The change in volume per atom of titanium-doped crystals: a screening study

Which of 11 titanium-doped crystals has a change in volume per atom of -5.25 %, within 0.20 %? The change in volume per atom is calculated with SevenNet-0+D3(BJ) in SevenNet, one candidate at a time. Earlier calculations give the following values of distance to the site's neighbours for the candidates.

| candidate | crystal structure | defect | mean distance to neighbours (Å) |
|---|---|---|---|
| ZrHfS4 | P-3m1 | Ti-doped, cell of 54 atoms | 2.4558 |
| Al2Ga3As5 | R3m | Ti-doped, cell of 30 atoms | 2.4551 |
| Na3VO4 | I-42m | Ti-doped, cell of 32 atoms | 1.8349 |
| K2TaNbO6 | R3m | Ti-doped, cell of 40 atoms | 2.0250 |
| Li2TaNbO6 | R3 | Ti-doped, cell of 40 atoms | 1.9940 |
| BiSb3Te5Se | R3m | Ti-doped, cell of 30 atoms | 2.7785 |
| NaLiNbSbO6 | R3 | Ti-doped, cell of 40 atoms | 1.9903 |
| AlBiO3 | R3c | Ti-doped, cell of 40 atoms | 1.9732 |
| La2O3 | P-3m1 | Ti-doped, cell of 45 atoms | 2.5418 |
| ZrSnSe4 | P-3m1 | Ti-doped, cell of 24 atoms | 2.5716 |
| YScInN3 | P3m1 | Ti-doped, cell of 24 atoms | 2.2359 |

As a guide, earlier data on titanium-doped crystals show that the change in volume per atom is mostly smaller for those whose distance to the site's neighbours is larger. First, Ti-doped AlBiO3 is calculated. Its change in volume per atom is 2.39 %. With the result too high, the search turns to a larger distance to the site's neighbours. Ti-doped ZrSnSe4, with 2.5716 Å, gives -5.36 %. This matches the target within the tolerance, so this crystal is the one sought.